Goal: find the pressure at which the lattice parameter c of Sc2Al3B3N8 (Pm) is 9.18 Å, give or take 0.01 Å. The calculations are done with r2SCAN in VASP. The available settings are 0, 2, 4 and 8 GPa, and no others can be run.

Starting at 2 GPa, we get 9.26 Å.

We know that pressure usually shortens the lattice parameters. With the current value too high, that points toward 4 GPa, which comes out at 9.24 Å.

A straight line through the last two runs reaches the target at about 10.0 GPa. The nearest available setting is 8 GPa, which gives 9.18 Å.

That lands within the tolerance, so we are done after three runs.